Finding the biaxial strain in the (11-20) plane at which Ga7Sb3P4 (R3m) reaches a target volume per atom

We look for the biaxial strain in the (11-20) plane at which Ga7Sb3P4 (R3m) has a volume per atom of 25.14 Å³. A difference of 0.05 Å³ is allowed. The runs use PET-OMat-S in UPET. Only a fixed set of settings can be used. These are -1.5, -0.75, 0, +0.75 and +1.5 %.

We start at −1.5 %. The result is 24.13 Å³. With the value too low, and knowing that stretching a crystal usually gives it more volume, we choose 0 %. This run gives 24.63 Å³.

By a straight line through the last two runs, the target lies near +1.53 %. The nearest setting is +1.5 %. It yields 25.17 Å³. This meets the target. The search is over after three runs.